To find the strain along [11-20] under uniaxial stress at which NaInBr4 (P3m1) has a volume per atom of 27.510 Å³ (within 0.006 Å³), I ran a series of PBE+D3(BJ) calculations in the unnamed code. Please keep in mind that only -1.5, -1, -0.5 and 0 % can be computed. Intermediate settings are not accessible.

At 0 %, the calculation gives 27.581 Å³. Because stretching a crystal usually gives it more volume, and the current value is too high, the appropriate next step is -0.5 %. The run there gives 27.544 Å³. Linearly, the target would be reached at about -0.96 %. The nearest setting available is -1 %, and it yields 27.511 Å³. The result is within the tolerance, which ends the search after three runs.